The goal is to find which of 13 crystals that contain titanium has a formation energy of −3.738 eV/atom, within 0.100 eV/atom. The formation energy is calculated with r2SCAN+rVV10 in VASP 6.6.1, one candidate at a time. For each candidate, the mean nearest-neighbour distance is already known from earlier work. The table shows these values.

```
candidate    structure  mean nearest-neighbour distance (Å)
ZrHfTi2O8         P422                                 1.92
Ti3TaSi4          Pmmm                                 2.59
TiTaSi2         P4/mmm                                 2.55
TiSn2Se4S2       P-3m1                                 2.62
HfTiPb2O6       P4/mmm                                 2.14
Zr2HfTiO8        I-42m                                 1.98
Hf2TiS6          P-31m                                 2.47
Ba2TiSnO6       P4/mmm                                 2.17
Ti2TaSe6          C2/m                                 2.56
Ti3Al         P6_3/mmc                                 2.81
TiMo3            Fm-3m                                 2.72
TiPd7            Fm-3m                                 2.75
Ti2Al3PtRu4        R3m                                 2.57
```

We use a trend to guide the search. For crystals that contain titanium, earlier results link a larger mean nearest-neighbour distance to a higher formation energy in most cases.

I started with Ti2Al3PtRu4. The calculation gives −0.943 eV/atom.

Since the value is too high, the search moves to a smaller mean nearest-neighbour distance. The next candidate is ZrHfTi2O8, with 1.92 Å. It gives −3.645 eV/atom.

This crystal meets the target. No further candidates need to be checked.